Which of 10 films that contain iodine has an electron affinity of 4.1 eV, within 0.1 eV? We calculate the electron affinity one candidate at a time with LDA in VASP. The underlying crystal structures were obtained by relaxation with PBE.

Each candidate's band gap, taken from earlier calculations, is listed in the table.

```
candidate         crystal structure                     film  band gap (eV)
Mg2AsI(11-20)                   R3m                    8.8 Å          1.194
CsRbI2(11-20)                     –  11 Å, Rb at the surface          3.230
Cs2RbTlI4(11-20)                  –  11 Å, Tl at the surface          3.340
Sr2H3I(11-20)                 P-3m1                    4.2 Å          2.851
Cs2RbKI4(11-20)                   –   11 Å, K at the surface          3.221
Cs2SnI6(111)                  Fm-3m                    7.0 Å          0.594
Cs2RbNaI4(11-20)                  –  11 Å, Na at the surface          3.134
BiSb2I2Br(100)                 P2_1                    8.7 Å          1.144
LiGaAsI(11-20)                  R3m                   12.4 Å          0.987
BiSeI(010)                     Pnma                    8.4 Å          1.818
```

Among films that contain iodine, a larger band gap has mostly gone with a smaller electron affinity in earlier results, and this guides the search.

The first candidate, BiSb2I2Br(100), gives 4.5 eV. Since the value lies above the target, we turn to Mg2AsI(11-20), whose band gap is larger at 1.194 eV. It gives 4.1 eV. With this result, the crystal matching 4.1 eV is found.